The goal is a mean nearest-neighbour distance of 2.065 Å, within 0.020 Å, among 12 crystals of space group R3m. The candidates are calculated one by one with PET-MAD-S 1.6 in UPET 0.3.1. The following table lists the mean atomic mass of all candidates, which is already available.

| candidate | mean atomic mass (u) |
|---|---|
| HfTiN2 | 63.59 |
| AlInB2N4 | 27.43 |
| Ga3In2N5 | 50.88 |
| Ge2PbC | 91.12 |
| GeSe | 75.80 |
| GaIn4P5 | 68.39 |
| AlAsPN | 36.72 |
| Cd3Hg2Se2S3 | 99.25 |
| Al3In2SbAs4 | 73.20 |
| Ti4VC2N3 | 30.85 |
| NbSiC2 | 36.25 |
| ScInCdO4 | 48.03 |

For crystals of space group R3m, earlier results suggest that the mean atomic mass and the mean nearest-neighbour distance mostly rise together, so those with a higher mean atomic mass tend to have a larger mean nearest-neighbour distance. This guides the choice.

For GaIn4P5, the first candidate, the calculation yields 2.493 Å.

That is too high, so a crystal with a lower mean atomic mass is next: NbSiC2, whose mean atomic mass is 36.25 u. It gives 1.957 Å.

A straight line through the last two results puts the target at a mean atomic mass of about 42.73 u. Of the remaining candidates, ScInCdO4 comes nearest with 48.03 u, and it gives 2.111 Å.

Because the result is too high, we choose AlAsPN next, whose mean atomic mass of 36.72 u is lower. Its value is 2.075 Å.

This is the crystal we were looking for, so the search ends here, after four runs.